Volume per atom of Si3Ge (P-4m2) and the biaxial strain in the (100) plane required for a given value

This entry determines, by calculations with PBE in CP2K 2026.2, the biaxial strain in the (100) plane that brings the volume per atom of Si3Ge (P-4m2) to 22.0 Å³ within 0.1 Å³. Runs can be performed only at 0, +1.2, +2.4 and +3.6 %.

Starting at 0 %, one obtains 21.2 Å³. It is known that stretching a crystal usually gives it more volume. With the current value too low, the appropriate next setting is therefore +2.4 %, giving 22.0 Å³. That result lies within the tolerance, and the search is complete.